The task is to find the strain along [111] under uniaxial stress at which La2Zr2O7 (Fd-3m) has a uniaxial stress of -2.48 GPa, within 0.20 GPa. The runs use PBEsol in VASP. The set of possible settings is fixed. It consists of -1, -0.5, +0.5 and +1 %.

The search begins at -0.5 %, with a result of -1.19 GPa.

Because more stretching needs more tensile stress and the current value is too high, the next setting to try is -1 %. This yields -2.38 GPa. That meets the tolerance, and the search stops after two runs.